From a set of 10 crystals of space group I4/mmm that contain boron, a crystal with a density of 4.845 g/cm³, allowing a deviation of 0.300 g/cm³, is to be found. Each candidate is calculated individually in VASP 6.6.1 at the PBE level.

The candidates are listed below together with their mean atomic mass, which is known beforehand.

```
candidate,mean atomic mass (u)
TlB2,75.3
Li2B2C,9.5
NaY2B2,44.5
GaB2,30.4
FeB3,22.1
CaB2,20.6
Pt2B2Cl,89.4
HfSi2B4,39.7
TlB,107.6
In3B2H3,46.1
```

Among crystals of space group I4/mmm that contain boron, earlier results show that the density is mostly higher where the mean atomic mass is higher. The candidates are chosen with this in mind.

The first candidate is Li2B2C, for which a density of 1.914 g/cm³ is obtained. A higher mean atomic mass is sought in the next candidate because the last result lies below the target. This leads to HfSi2B4, with 39.7 u, which gives 5.808 g/cm³. A linear estimate from the last two results places the target near a mean atomic mass of 32.2 u. The closest remaining candidate is GaB2, at 30.4 u, which yields 4.366 g/cm³. The search was concluded without a match after three runs. Based on the results obtained and the rule used to guide the search, the sought crystal is expected to have a mean atomic mass between 30.4 u and 39.7 u, but none of the untried candidates falls within this range. The closest result was obtained for GaB2, with 4.366 g/cm³.